Target: a density of 8.4 g/cm³, within 0.3 g/cm³, among 13 crystals that contain platinum. Candidates are computed in turn with r2SCAN in VASP.

Already known for all candidates is the mean atomic mass:

```
candidate       structure  mean atomic mass (u)
LuPt5              P6/mmm                 191.7
CaPt5              P6/mmm                 169.2
PdPtSi2            P2_1/m                  89.4
Al4Co2Pt               Cm                  60.1
YPt3B               Pm-3m                 137.0
K2PtBr6             Fm-3m                  83.6
La3Pt3Bi4           I-43d                 183.8
PtO2               rutile                  75.7
PdPt3Si2             Amm2                 124.6
La2Pt2SiGe           Imm2                 128.1
PtMo3               Pm-3n                 120.7
Ti4PdPt3Si2Sn2       Cmm2                  98.1
NiPd2PtSi4             Pm                  72.4
```

Among crystals that contain platinum, those whose mean atomic mass is higher have mostly shown a higher density in earlier results. The search uses this as a guide.

First candidate: La3Pt3Bi4, with a density of 11.4 g/cm³. The result is too high. Next comes YPt3B, whose mean atomic mass is lower (137.0 u). It gives 14.2 g/cm³. The result for YPt3B moved away from the target, against the rule of thumb, so mean atomic mass is not all that counts. The search goes on. To come down, the next choice is NiPd2PtSi4, whose mean atomic mass of 72.4 u is lower. It gives 8.5 g/cm³. This crystal fits the target, so the search stops here.